The goal is a minimum direct gap of 1.87 eV, within 0.10 eV, among 10 crystals that contain aluminium. Each candidate is calculated in turn, using PBEsol0 in PySCF. All crystal structures used here come from an earlier relaxation with PBE. The table below lists the mean atomic mass of each candidate, which is already known.

| candidate | structure | mean atomic mass (u) |
|---|---|---|
| AlP | wurtzite | 29 |
| Al2GaAs3 | P3m1 | 58 |
| Al4SbAs3 | R3m | 57 |
| GaAlN2 | P3m1 | 31 |
| AlBN2 | P3m1 | 16 |
| Al3InP4 | P3m1 | 40 |
| Al4As3P | Amm2 | 45 |
| Al3BiSbP | P3m1 | 74 |
| AlSb | wurtzite | 74 |
| InAlSb2 | P-4m2 | 96 |

Among crystals that contain aluminium, a higher mean atomic mass has mostly gone with a smaller minimum direct gap in earlier results, and the search uses this as a guide.

The first candidate is Al3InP4, with a minimum direct gap of 3.06 eV. Too high. Moving to a higher mean atomic mass, we try Al4SbAs3 (57 u) and get 1.88 eV. That matches the target of 1.87 eV, and the search among crystals stops here.